## Searching crystals that contain niobium for a target formation energy

To determine which of 9 crystals that contain niobium has a formation energy of -0.3173 eV/atom (tolerance 0.0200 eV/atom), successive r2SCAN-L calculations were performed in VASP 6.6.1, one candidate at a time.

Earlier calculations provide the volume per atom of each candidate. These are collected in the following table.

| candidate | volume per atom (Å³) |
|---|---|
| TaNbCN (Pmm2) | 11.24 |
| Ti2NbGe6 (C222) | 16.03 |
| NbW (Cmmm) | 16.92 |
| NbInPt (half-Heusler) | 20.50 |
| Zr3TiNb2N6 (C2/m) | 11.28 |
| Nb2AlN (P6_3/mmc) | 13.95 |
| TiNbC2 (R-3m) | 10.74 |
| NbPt (R-3m) | 16.65 |
| ZrNbC2 (R-3m) | 12.10 |

For crystals that contain niobium, previous calculations indicate that those with a larger volume per atom mostly also have a higher formation energy, and the next candidate was chosen on this basis.

The first candidate, TiNbC2, gave a formation energy of -0.8634 eV/atom. The result lies below the target. The next candidate, Nb2AlN, has a larger volume per atom (13.95 Å³) and gave -0.8088 eV/atom. To raise the value, a candidate with a larger volume per atom was selected. NbW, with 16.92 Å³, gave -0.0464 eV/atom. Fitting a straight line to the last two results suggests a volume per atom of roughly 15.86 Å³. Ti2NbGe6, at 16.03 Å³, is the closest of the candidates left and gave -0.3081 eV/atom. This crystal thus satisfies the target of -0.3173 eV/atom and concludes the search.